Calculations with LDA in GPAW serve to locate the pressure at which LiInTl2Cl6 (P-3m1) reaches a minimum direct gap of 2.978 eV, within 0.020 eV. All calculations start from structures previously relaxed with PBE. Only the settings 0, 2, 4 and 6 GPa were available for the runs.

A first run is made at 4 GPa and gives 2.867 eV. The result lies below the target. To find out which way to move, the next run is made at 0 GPa, which gives 3.289 eV.

The runs at 0 GPa and 4 GPa lie on either side of the target, so 2 GPa is chosen next. The result is 2.970 eV. This is within the tolerance, and the search ends after three runs.